To find the strain along [001] under uniaxial stress that gives BaTiO3 (cubic perovskite) a volume per atom of 12.28 Å³ within 0.01 Å³, I ran a series of LDA calculations with Quantum ESPRESSO. Only a fixed set of settings could be run, namely -2, -1, 0, +1 and +2 %.

The starting point was -2 %, where the value came out as 12.17 Å³.

It is known that stretching a crystal usually gives it more volume. Because the current value was too low, this pointed to -1 % as the next setting, and the run there gave 12.22 Å³.

The last two runs, joined by a straight line, point to about +0.2 %. I therefore calculated at 0 % and obtained 12.28 Å³.

This falls within the tolerance, and the search was complete.